The task is to find the biaxial strain in the (001) plane that brings the minimum direct gap of YScInN3 (Imm2) to 1.430 eV, within 0.020 eV, using PBEsol in GPAW. Before guessing, remember that the setting can only be -2.4, -1.6, -0.8 and 0 %, because those are the runs we are able to do.

First we try -1.6 %, which gives 1.276 eV.

The result is too low. To find out which way to go, we need a second point, taken at 0 %, and it comes out at 1.470 eV.

Now we've bracketed it somewhere between -1.6 % and 0 %. The next run is at -0.8 %, between the two, and gives 1.377 eV.

Here the target, 1.430 eV, is bracketed by -0.8 % and 0 %, and there is nothing available in between. Neither result is close enough. 0 % comes nearest, at 1.470 eV. Interpolating linearly, the target would sit at roughly -0.34 %.